Selecting from films with (110) faces on the basis of work function

One at a time, 10 films with (110) faces are calculated with PBE in GPAW 26.7.0 until one shows a work function of 4.72 eV, within 0.04 eV.

For each candidate, earlier calculations give the mean nearest-neighbour distance shown in the table.

| candidate | crystal structure | film | mean nearest-neighbour distance (Å) |
|---|---|---|---|
| ZrMoSi(110) | Fmmm | 4.4 Å | 2.5593 |
| GaCo(110) | – | 12 Å, Ga at the surface | 2.4626 |
| WMoSi2Ge2(110) | P4mm | 9.3 Å | 2.5669 |
| WMo3(110) | Cmme | 7.8 Å | 2.5827 |
| Al5Fe2Ni7(110) | – | 14 Å, Fe at the surface | 2.4764 |
| Al2CuRu(110) | P4/mmm | 8.7 Å | 2.5583 |
| Sc2Mn3Pt5Sb5(110) | – | 11 Å, Sc at the surface | 2.6619 |
| GeSiC2(110) | P4/mmm | 8.5 Å | 2.0623 |
| Mn3Cu2Pt5Sb5(110) | – | 11 Å, Cu at the surface | 2.6125 |
| Li9Al4(110) | P-1 | 4.3 Å | 2.7329 |

Earlier results for films with (110) faces show that those with a larger mean nearest-neighbour distance mostly have a smaller work function, which guides the choice among these candidates.

First comes Mn3Cu2Pt5Sb5(110), with a work function of 4.64 eV. The value falls short, so the choice falls on a smaller mean nearest-neighbour distance: WMo3(110) (2.5827 Å) yields 4.25 eV. For WMo3(110), the result moved away from the target, against the rule of thumb, so the mean nearest-neighbour distance is evidently not all that counts. The search goes on. Next, because the value is too low, comes GaCo(110), whose mean nearest-neighbour distance of 2.4626 Å is smaller. Its result is 4.82 eV. Taking a straight line through the last two results, a mean nearest-neighbour distance of about 2.4837 Å should meet the target. This makes Al5Fe2Ni7(110), at 2.4764 Å, the next choice, and it gives 4.70 eV. Since this is within the tolerance of the target value, this crystal is the one that was looked for, found after four runs.